The goal is to find, among 8 crystals of space group P-6m2, a crystal with a maximum zone-centre phonon frequency without LO shift of 261.51 cm⁻¹. A deviation of 10.00 cm⁻¹ is accepted. The maximum zone-centre phonon frequency without LO shift of each candidate is computed separately with PBE in VASP. The known mean atomic mass of each candidate is given in the following table.

```
candidate,mean atomic mass (u)
GaIr2Sb,144.0
LuTaS2,105.0
Sc2InCuO4,41.5
CaAlSi,31.7
TiMoN2,43.0
Al2NiCu,44.1
Co2PBr,57.2
YBe2BrN2,35.8
```

Earlier results for crystals of space group P-6m2 show that those with a higher mean atomic mass mostly have a lower maximum zone-centre phonon frequency without LO shift. This trend guides the choice of candidates.

The first candidate is YBe2BrN2. Its maximum zone-centre phonon frequency without LO shift comes out as 597.10 cm⁻¹.

The result exceeds the target. So we choose LuTaS2, whose mean atomic mass is higher at 105.0 u. Its result is 396.93 cm⁻¹.

Too high, so we move to a higher mean atomic mass. The candidate is GaIr2Sb, at 144.0 u. The calculation yields 180.62 cm⁻¹.

The search does not find the wanted crystal. Its mean atomic mass is expected between 105.0 u and 144.0 u, according to the results and the guiding rule. No untried candidate has a mean atomic mass in that interval. The best result so far belongs to GaIr2Sb, with 180.62 cm⁻¹. This conclusion rests on three runs in total.